Question: which of 11 crystals that contain sodium has a mean nearest-neighbour distance of 3.14 Å, within 0.04 Å? The mean nearest-neighbour distance is calculated for one candidate at a time with MACE-MPA-0 in MACE. Listed below, the mean atomic mass of every candidate, known beforehand.

| candidate | structure | mean atomic mass (u) |
|---|---|---|
| NaLi5MnCl8 | Immm | 26 |
| NaLiTiCu2Se4 | P-42m | 58 |
| Na3CuI4 | R-3m | 80 |
| Na10In2Se7S | Pm | 52 |
| NaAuO2 | P-3m1 | 63 |
| NaLiMn2S4 | Pm | 34 |
| NaGaCd2 | F-43m | 79 |
| NaGaTe2 | I-42d | 87 |
| KNaLa2Ti4O12 | Imm2 | 36 |
| NaPbO2 | P4/mmm | 66 |
| NaLaHf2O6 | Cmmm | 61 |

Guide for the search: in crystals that contain sodium, earlier results pair a higher mean atomic mass mostly with a larger mean nearest-neighbour distance.

The first candidate, NaLiMn2S4, gives 2.29 Å.

Since the value is below the target, Na3CuI4 follows, with its higher mean atomic mass of 80 u. It gives 3.12 Å.

The target was 3.14 Å, and this crystal meets it. Search stopped after two runs.